Among 10 sheets that contain selenium, which one has an electron affinity of 5.355 eV (within 0.070 eV)? We compute candidates singly with PBEsol+D3 in SIESTA. The table below lists the mean nearest-neighbour distance for each candidate, taken from earlier calculations.

| candidate | form | mean nearest-neighbour distance (Å) |
|---|---|---|
| InSe | 3 layers | 2.65 |
| ZnBi2Se4 | single layer | 2.77 |
| In4Se3S | 2 layers | 2.61 |
| Al2SeS | single layer | 2.39 |
| GaSe | single layer | 2.45 |
| In3Se2S | single layer | 2.59 |
| HgPbSe2 | single layer | 2.71 |
| Bi2Se3 | single layer | 2.90 |
| SnSe2 | 2 layers | 2.74 |
| AlGa5Te5Se | single layer | 2.53 |

To choose candidates, we use a trend from earlier results: among sheets that contain selenium, a larger mean nearest-neighbour distance mostly comes with a larger electron affinity. The search begins with Al2SeS and obtains 3.993 eV. The result falls short of the target. Next comes HgPbSe2, whose mean nearest-neighbour distance is larger at 2.71 Å, and it yields 5.396 eV. With this the target 5.355 eV is reached, and this crystal is our answer. The search uses two runs.